The aim is to find the biaxial strain in the (001) plane at which WO3 (P2_1/c) has a minimum direct gap of 1.454 eV, within 0.010 eV. Each run is a PBEsol calculation in GPAW. The available settings are -0.75, 0, +0.75 and +1.5 %, and no others can be run.

The first setting is 0 %, and it gives 1.690 eV. That is too high. One run does not show which way to go, so a second run is made at -0.75 %. It gives 1.809 eV.

A straight line through the last two points crosses the target at about +1.49 %. Of the available settings, +1.5 % is nearest. It gives 1.461 eV. This is within the tolerance, and the search ends after three runs.